Which of 14 films with (10-10) faces reaches an electron affinity of 3.65 eV, within 0.10 eV? We answer by computing candidates in turn with HSE06 in VASP. The geometries come from an earlier relaxation with PBEsol. The following table lists the band gap of every candidate from earlier calculations.

```
candidate        crystal structure                     film  band gap (eV)
AlN(10-10)                wurtzite                    8.1 Å           3.75
InP(10-10)                wurtzite                   14.4 Å           1.72
HgS(10-10)                  P3_221                    8.3 Å           1.98
SnC(10-10)                wurtzite         15.4 Å, H-capped           2.46
ScGaO3(10-10)             P6_3/mmc                   11.4 Å           2.61
SiC(10-10)                  P6_3mc          5.3 Å, H-capped           4.22
SiGe5C6(10-10)                P31m                    4.8 Å           0.59
Ge3Sn(10-10)                 P-3m1         10.8 Å, H-capped           0.96
MgO(10-10)                wurtzite                   11.4 Å           4.35
HgSe(10-10)                 P3_121                   13.5 Å           1.62
Cd4TeSe3(10-10)                  –  15 Å, Te at the surface           1.45
Li3P(10-10)               P6_3/mmc                    7.3 Å           0.99
Al4As3P(10-10)                   –   14 Å, P at the surface           2.27
LiBr(10-10)               wurtzite                   14.3 Å           6.12
```

In earlier results for films with (10-10) faces, a larger band gap usually accompanies a smaller electron affinity. Candidates are chosen with this in mind.

The search begins with Li3P(10-10). Its electron affinity is 3.05 eV. This falls short of the target. The next candidate has a smaller band gap. We choose SiGe5C6(10-10), with 0.59 eV, which yields 4.68 eV. A linear estimate from the last two results suggests a band gap near 0.84 eV. The closest remaining candidate is Ge3Sn(10-10), with 0.96 eV. Its result is 3.69 eV. The search is complete after three runs, as this crystal meets the target within the tolerance.